The aim of this series of runs is to find the biaxial strain in the (0001) plane at which the density of Al3Pd3PtGe (R3) reaches 9.41 g/cm³, within 0.01 g/cm³. Each run is a PBEsol calculation in VASP. Runs can be carried out at -0.8, 0, +0.8 and +1.6 % and at no other settings.

The search begins at 0 %, where the result is 9.59 g/cm³. The value so far was too high, and since stretching a crystal usually lowers its density, the search moved to +1.6 %, which gave 9.42 g/cm³. The result falls within the tolerance around the target 9.41 g/cm³, which ended the search after two runs.